The target is a net spin moment per atom of 0.77 μB, within 0.08 μB, among 10 films with (100) faces. Each candidate is calculated separately with PBE in VASP 6.6.1.

The table lists the density of states near the Fermi level of each candidate from earlier calculations.

```
candidate	crystal structure	film	DOS within 0.2 eV of the Fermi level (states/eV per atom)
LiNiO2(100)	C2/m	7.2 Å	0.36
CaTiBePb2(100)	P4/nmm	4.5 Å	0.63
Fe2CoNi(100)	I-4m2	5.3 Å	1.14
FeRh2Sb(100)	I4/mmm	6.1 Å	0.92
Mg3Zn2Cu3O8(100)	–	8 Å, Cu at the surface	0.37
La2NiS4(100)	I4/mmm	11.7 Å	0.57
FeCoNi(100)	Imm2	3.7 Å	1.34
Fe2Co(100)	Fmmm	4.3 Å	1.32
Mn2FeGe(100)	Ama2	4.2 Å	1.03
NbCr3C4(100)	C2/m	4.8 Å	0.62
```

The choice is guided by earlier results for films with (100) faces: where the density of states near the Fermi level is higher, the net spin moment per atom is mostly larger as well. First comes FeCoNi(100), which gives 1.80 μB. This is more than the target, which points toward a lower density of states near the Fermi level. FeRh2Sb(100), with 0.92 states/eV per atom, gives 0.88 μB. The value is too high, so CaTiBePb2(100) is tried next for its lower density of states near the Fermi level of 0.63 states/eV per atom. It gives 0.30 μB. After three runs, the search ends without a match. The density of states near the Fermi level sought lies between 0.63 states/eV per atom and 0.92 states/eV per atom, and none of the remaining candidates has a value there. The nearest was FeRh2Sb(100)'s, at 0.88 μB.